For SnSe (single layer), the biaxial strain in its plane giving an ionisation energy of 5.01 eV, within 0.06 eV, was sought. The runs used HSE06@PBE in GPAW. Before these calculations, all structures had been relaxed with PBE. Runs were available for 0, +1.2, +2.4 and +4.8 %, and only for these.

Starting at 0 %, the calculation returned 4.57 eV. With the first run at the end of the range and its value too low, only one direction was left to search. The run at +2.4 % followed and returned 4.90 eV.

Moving in the same direction, the next run was at +4.8 %, which gave 5.21 eV. No setting met the tolerance. The target of 5.01 eV lay between the results for the neighbouring settings +2.4 % and +4.8 %, but neither was close enough. The closest was +2.4 %, with 4.90 eV, and a straight line between the two results reached the target at about +3.3 %.